**Li2Se (antifluorite): volume per atom against biaxial strain in the (111) plane**

For Li2Se (antifluorite), the biaxial strain in the (111) plane is adjusted until the calculated volume per atom lies within 0.050 Å³ of 17.250 Å³. All runs use PBEsol in GPAW. Runs can be performed at -2, -1, 0, +1 and +2 %, and at no other setting.

Starting at 0 %, the result is 17.799 Å³. It is known that stretching a crystal usually gives it more volume. With the present value too high, the next run uses −2 % and gives 17.256 Å³. The result lies within the tolerance, so the search ends here.